Si2SnO6 (C2): biaxial strain in the (010) plane required for a target band gap

The band gap of Si2SnO6 (C2) is to be brought to 3.13 eV (tolerance 0.01 eV) by varying the biaxial strain in the (010) plane. Each run uses PBE in VASP 6.6.1. Available settings for the runs: -2.4, -1.2, 0, +1.2 and +2.4 %. No other values can be run.

First run at -2.4 %: 3.29 eV.

The starting setting was the end of the available range, and its value was too high. The search can move in one direction only. Next: 0 %, giving 3.24 eV.

Not yet far enough. Continuing in the same direction to +2.4 % gives 3.13 eV.

The target was 3.13 eV, and this result is within tolerance. Done.